# Screening crystals that contain nitrogen for a given minimum direct gap

Among 9 crystals that contain nitrogen, we look for a minimum direct gap of 1.353 eV, within 0.060 eV. The minimum direct gap of each candidate is calculated in turn, with WC in FLEUR. The structures used here had already been relaxed with another method, PBEsol.

The table below lists the mean atomic mass of each candidate, which is already known.

| candidate | structure | mean atomic mass (u) |
|---|---|---|
| SrMg2N2 | P4mm | 32.8 |
| AlGa2N3 | P6_3mc | 34.7 |
| LuSc2InN4 | P2/m | 54.5 |
| TaN | I4_1md | 97.5 |
| Y2Sc2InN5 | R3m | 45.3 |
| YAl2GaN4 | P-42m | 33.6 |
| Y2ScGaN4 | R-3m | 43.6 |
| YSc3InN5 | R3m | 40.9 |
| ScGaInN3 | P3m1 | 45.3 |

Among crystals that contain nitrogen, a higher mean atomic mass has mostly gone with a smaller minimum direct gap in earlier results. This tells us where to look first.

We begin with LuSc2InN4, which gives 0.628 eV.

That is too low, so we turn to a crystal with a lower mean atomic mass: SrMg2N2, with 32.8 u. It gives 1.362 eV.

So this crystal fits the target within the tolerance, and we stop here.